Target: a formation energy of -0.412 eV/atom, within 0.100 eV/atom, among 13 crystals of space group P4/mmm. Each candidate is calculated in turn with PBEsol in VASP. Known values of the mean nearest-neighbour distance, from earlier calculations, are as follows.

```
candidate   mean nearest-neighbour distance (Å)
SrNb2PbO6                                 2.174
BaFeSn2O6                                 2.174
Ga2Ir                                     2.560
HfTiO4                                    2.112
HfNiGe5                                   2.577
Ga2NiPt                                   2.553
NbAlIr2                                   2.634
BaNa4S2I2                                 2.872
NbCo2Ir                                   2.609
ReW3                                      2.717
Ba2TiSnSe6                                2.747
Al3Cu2Ag                                  2.619
YSc7N8                                    2.218
```

Among crystals of space group P4/mmm, a larger mean nearest-neighbour distance has mostly gone with a higher formation energy in earlier results, and the search uses this as a guide. The first candidate is HfNiGe5, and its formation energy comes out as -0.079 eV/atom. That is too high, so a crystal with a smaller mean nearest-neighbour distance is next: Ga2NiPt, with a mean nearest-neighbour distance of 2.553 Å. It gives -0.448 eV/atom. Target of -0.412 eV/atom met. This crystal is the one the search was after.